We looked for the share of Cd replaced by Zn at which CdO (rock salt) has a volume per atom of 11.63 Å³, to within 0.20 Å³, using PET-OMAD-S in UPET. Calculations could be set up at 0, 25, 50, 75 and 100 % and at no other settings.

The first run, at 0 %, gave 12.96 Å³.

After the first run at the end of the range gave too high a value, the only settings left were on one side of it. We ran 50 % next. The result was 11.54 Å³.

It lay within the tolerance, and the search stopped there.

Interpolated between the runs, exactly 11.63 Å³ would be reached at about 46.8 %.